Selecting from crystals of space group Cm that contain platinum by shear modulus

This workflow searches 8 crystals of space group Cm that contain platinum for one whose shear modulus equals 104.97 GPa to within 2.00 GPa, calculating candidates one after another with PBEsol in the unnamed code. The table below lists the volume per atom of each candidate, as known from earlier calculations.

| candidate | volume per atom (Å³) |
|---|---|
| TaAg2Pt2 | 15.86 |
| TaAgPt3 | 15.58 |
| TaAg3Pt | 16.29 |
| FeCoNi4Pt3 | 12.19 |
| CrPdPt3 | 14.29 |
| Ni3PtW | 12.28 |
| NiPt3W | 14.17 |
| CrPd3Pt | 14.32 |

Since, among crystals of space group Cm that contain platinum, the shear modulus has mostly been lower where the volume per atom is larger, the workflow takes this into account when choosing the next candidate.

Beginning with CrPd3Pt, the workflow obtains a shear modulus of 71.68 GPa. The result falls short of the target, so the search moves to FeCoNi4Pt3, whose volume per atom of 12.19 Å³ is smaller. It gives 104.33 GPa. Since the result lies within the tolerance around the target of 104.97 GPa, this crystal is the one sought, and the search is complete.